### The minimum direct gap across crystals that contain germanium and the search for a chosen value

This section seeks, among 14 crystals that contain germanium, a crystal whose minimum direct gap equals 4.184 eV to within 0.200 eV, with each candidate calculated in turn using LDA as implemented in Quantum ESPRESSO.

The table below gives the formation energy of the candidates, taken from earlier calculations.

| candidate | structure | formation energy (eV/atom) |
|---|---|---|
| TiGe3C4 | P3m1 | 0.31 |
| SiGe9 | I-4m2 | 0.01 |
| Si5GeN8 | I-4 | -1.26 |
| Mg2SiGeO6 | R3 | -2.83 |
| GeF2 | P2_12_12_1 | -2.23 |
| HfGeO3 | cubic perovskite | -2.45 |
| SiGe4 | C2/m | 0.01 |
| GeSiC2 | P-6m2 | 0.60 |
| SiGe | zinc blende | 0.01 |
| Si11Ge | C2 | 0.00 |
| CsGe3P3 | Pmc2_1 | -0.21 |
| HfSiGeSnO8 | I-4m2 | -2.73 |
| La2MgGeO6 | R-3 | -3.24 |
| ZnGeP2 | I-42d | -0.21 |

Earlier results for crystals that contain germanium show that those with a higher formation energy mostly have a smaller minimum direct gap, and this trend guides the choice of candidates.

The search begins with TiGe3C4, whose minimum direct gap comes out as 1.442 eV.

The result is too low, so a candidate with a lower formation energy is needed, and GeF2, at -2.23 eV/atom, gives 4.245 eV.

This crystal thus meets the target of 4.184 eV, which concludes the search.